## Selecting among crystals of three elements by maximum zone-centre phonon frequency without LO shift

There are 12 crystals of three elements to choose from. The aim is a maximum zone-centre phonon frequency without LO shift of 414.4 cm⁻¹, within 20.0 cm⁻¹. Candidates are calculated one after the other with PBE in VASP 6.6.1. The following table lists the volume per atom of the candidates. Each value is taken from earlier calculations.

```
candidate          volume per atom (Å³)
Li2AuP (Cmcm)                    16.971
GaAgO2 (P6_3/mmc)                12.517
ZnIn2O4 (spinel)                 13.255
CaLi2I4 (P-42m)                  41.651
HfWO4 (P2_1)                     11.112
NaNO3 (R-3c)                     13.111
PtIrMo6 (Pm-3)                   15.636
NaMgSb (P4/nmm)                  27.840
KNbSe2 (P6_3/mmc)                23.265
InCuO2 (P6_3/mmc)                14.277
Sc3GaN4 (Pm)                     13.090
In4AsN3 (P-43m)                  18.976
```

We use a rule from earlier results for crystals of three elements. In these crystals, the maximum zone-centre phonon frequency without LO shift mostly falls as the volume per atom rises. So a larger volume per atom points to a lower maximum zone-centre phonon frequency without LO shift. First, ZnIn2O4 is calculated. Its maximum zone-centre phonon frequency without LO shift is 555.6 cm⁻¹. The value lies above the target. So the next candidate should have a larger volume per atom. We take Li2AuP, whose volume per atom is 16.971 Å³. The result is 421.4 cm⁻¹. The result lies within the tolerance. So this is the crystal sought.